**PbSe (rock salt): matching a target lattice parameter a by varying the share of Se replaced by S**

The question was at which share of Se replaced by S the lattice parameter a of PbSe (rock salt) reached 6.172 Å, within 0.010 Å. We answered it with PBE calculations in Quantum ESPRESSO. The available settings were 0, 25, 50, 75 and 100 %. No others could be used.

First we tried 100 %. That gave 6.009 Å. The first run sat at the edge of the available settings, and its value came out too low. That left one side to search. 50 % came next and gave 6.117 Å. From the last two runs, a straight line gave about 25 %. We took 25 %, the closest available. It gave 6.168 Å. That met the tolerance. The search was over after three runs.